Search among 8 crystals of space group P3m1 that contain sulfur for a minimum direct gap of 2.1 eV, within 0.1 eV. Each candidate is calculated separately with G0W0@PBE, using ABINIT. The geometries come from an earlier relaxation with rev-vdW-DF2.

The candidates, with their known mean atomic mass:

```
candidate  mean atomic mass (u)
SnSeS                     76.58
WMoTe3S                  115.77
PtSO                      81.05
WMoTe2S2                  99.85
HfSeS                     96.51
ZrSeS                     67.42
HfSnSe2S2                 86.54
ZrSO                      46.43
```

For crystals of space group P3m1 that contain sulfur, earlier results indicate that the minimum direct gap is mostly smaller where the mean atomic mass is higher. The choice of candidates follows this trend. We start with SnSeS. The result is 1.8 eV. The value is below the target. The next candidate, ZrSeS, has a lower mean atomic mass of 67.42 u and yields 2.1 eV. The result is within the tolerance, so this is the crystal that was looked for.